## Finding a crystal with a set maximum zone-centre phonon frequency without LO shift among crystals that contain scandium

Which of 12 crystals that contain scandium has a maximum zone-centre phonon frequency without LO shift of 417 cm⁻¹, within 30 cm⁻¹? The search answers this by calculating one candidate at a time with HSE06 in the unnamed plane-wave code. The mean nearest-neighbour distance of each candidate is known from earlier calculations. The table lists these values.

| candidate | mean nearest-neighbour distance (Å) |
|---|---|
| ScHfSn (P4/nmm) | 3.0072 |
| Sc2TaN3O (Immm) | 1.9372 |
| Sc2Se3 (C2/m) | 2.6379 |
| ScTaO4 (Cmc2_1) | 1.9505 |
| Ba2ScTaO6 (Fm-3m) | 2.1886 |
| Mg2Sc6N (Fm-3m) | 2.4332 |
| Mg2Sc6O (Fm-3m) | 2.4425 |
| ScZnAsSe (R3m) | 2.5077 |
| Sr2ScRuO6 (Fm-3m) | 2.1160 |
| ScZnAu6 (P4/mmm) | 2.8819 |
| Sc4GaN5 (R-3m) | 2.2102 |
| La2ScInO6 (R-3) | 2.1444 |

For crystals that contain scandium, earlier results link mean nearest-neighbour distance and maximum zone-centre phonon frequency without LO shift. A higher value of one mostly comes with a lower value of the other. The choice of candidates follows this. The search starts with La2ScInO6. The result is 680 cm⁻¹. The result is too high. So the search turns to a larger mean nearest-neighbour distance. The choice is Mg2Sc6N, at 2.4332 Å. Its result is 399 cm⁻¹. This is within the tolerance. This crystal is the one sought.